The target is a transverse strain of 0.13 % for HfTiPb2O6 (P4mm), within 0.03 %. We calculate with MACE-MPA-0+D3(BJ) in MACE to locate the strain along [001] under uniaxial stress that gives it. Runs are available at -1, -0.5, +0.5 and +1 % and at no other setting.

A first calculation at -1 % gives 0.25 %. The value so far is too high. Since a crystal that is stretched in one direction usually shrinks across it, the search moves to -0.5 %, which gives 0.12 %. This falls inside the tolerance, and no further run is needed.